The goal is an in-plane Young's modulus of 76 N/m, to within 3 N/m, among 13 single layers that contain sulfur. Candidates are calculated one after another with PET-MAD-S 1.6 in UPET 0.3.1.

Previous calculations provide the mean nearest-neighbour distance for each candidate, shown in the table.

```
candidate	mean nearest-neighbour distance (Å)
Hf3Se2S4	2.5718
TiS2	2.4213
Zr2SeS3	2.5899
Al2SeS	2.3854
Mo2SeS3	2.4311
Nb3SnS8	2.4939
MoS2	2.4087
MgSnS2	2.4818
PtSeS	2.4339
AlGa2In3Se3S3	2.4869
Mo3Se2S4	2.4347
Sn2Pb2Se3S	2.6998
TaSeS	2.5137
```

The mean nearest-neighbour distance serves as a guide here, since earlier results for single layers that contain sulfur show that a larger mean nearest-neighbour distance mostly comes with a lower in-plane Young's modulus.

We start with Mo3Se2S4 and obtain 115 N/m. Above the target. Next is Hf3Se2S4, whose mean nearest-neighbour distance is larger at 2.5718 Å, with a result of 68 N/m. The linear estimate is a mean nearest-neighbour distance of about 2.5485 Å. Of the remaining candidates, TaSeS comes closest with 2.5137 Å, and it gives 77 N/m. This crystal matches the target value 76 N/m, so the search stops after three runs.